**Finding the biaxial strain in the plane normal to [001] that gives PbSe (rock salt) a chosen pressure**

Our target is a pressure of 1.7 GPa for PbSe (rock salt), with a tolerance of 0.2 GPa. The setting we vary is the biaxial strain in the plane normal to [001], and each run uses PBEsol in the unnamed plane-wave code. The workflow can run calculations only at -2.5, -2, -1.5, -1, -0.5, +0.5, +1.5, +2 and +2.5 %.

We start at +2.5 % and obtain −2.1 GPa. So far the result is too low, and stretching a crystal lowers the pressure in it. The search therefore moves to +0.5 %, on the side that corrects this, and obtains −0.5 GPa. We moved in the right direction but are not there yet. Going further, to −0.5 %, gives 0.5 GPa. A linear estimate based on the last two runs points to about −1.70 %. At −1.5 %, the closest setting available, we obtain 1.6 GPa. The result is within the tolerance, which ends the search.